**Screening crystals that contain sulfur for a chosen value of elastic constant C44**

Among 14 crystals that contain sulfur, I searched for one with an elastic constant C44 of 120 GPa, to within 2 GPa, calculating candidates one by one with r2SCAN in the unnamed plane-wave code.

Below is the volume per atom of each candidate, taken from earlier calculations.

| candidate | volume per atom (Å³) |
|---|---|
| MgZn2S3 (P3m1) | 20.570 |
| Na2S (P6_3/mmc) | 20.096 |
| OsS2 (Pa-3) | 14.935 |
| Cd4SeS3 (P3m1) | 26.227 |
| Mg2Cd3S5 (I-4m2) | 24.257 |
| Zn5CdS6 (P3m1) | 20.478 |
| HfSO (P2_13) | 15.277 |
| Cd2HgS3 (P3m1) | 25.599 |
| LaS (rock salt) | 25.522 |
| Li3VS4 (P-43m) | 26.086 |
| Zn2CdS3 (P6_3mc) | 21.410 |
| ZnBe3Te2S2 (R3m) | 19.773 |
| NbPbS2 (P6_3/mmc) | 22.134 |
| ZnS (wurtzite) | 19.587 |

Earlier results for crystals that contain sulfur show that those with a larger volume per atom mostly have a lower elastic constant C44. I use this to guide the choice.

For Na2S, the first candidate, I get 21 GPa. Too low, so I move to a smaller volume per atom and pick OsS2 (14.935 Å³). The result is 121 GPa. This crystal meets the target within the tolerance, and I stopped after two runs.